The search here runs through 11 crystals that contain oxygen, looking for a shear modulus of 37 GPa within 3 GPa. Each candidate is calculated in turn with MACE-MPA-0, using MACE 0.3.16. Previous calculations supply the formation energy for all of the candidates, collected here.

```
candidate            formation energy (eV/atom)
Sr2HfTiO6 (P4/mmm)                        -3.39
Na2BiSbO4 (C2)                            -1.59
CdSn2O5 (Cmcm)                            -1.62
HfSiO4 (F-43m)                            -3.19
Ta2AlRhO8 (Imm2)                          -2.57
ScIn3O6 (R32)                             -2.20
Ba2SrNb3O9 (P-3m1)                        -2.91
Mg3Zn3Al3GaO12 (Cm)                       -2.42
SrGa2O4 (Cc)                              -2.38
NaLaZrTiO6 (P2/m)                         -3.19
MgScGaO4 (R3m)                            -2.83
```

Guided by earlier results for crystals that contain oxygen, the search relies on the finding that those with a higher formation energy mostly show a lower shear modulus. The first candidate is NaLaZrTiO6, and its shear modulus comes out as 91 GPa. Since the value is above the target, ScIn3O6 follows, its formation energy of -2.20 eV/atom being higher. It returns 65 GPa. Above the target, then. Next in line is Na2BiSbO4, chosen for its higher formation energy of -1.59 eV/atom, and it gives 22 GPa. Joining the last two results with a straight line points to a formation energy of roughly -1.80 eV/atom. That makes CdSn2O5, with -1.62 eV/atom, the next choice. It returns 35 GPa. This crystal fits, and the search ends here.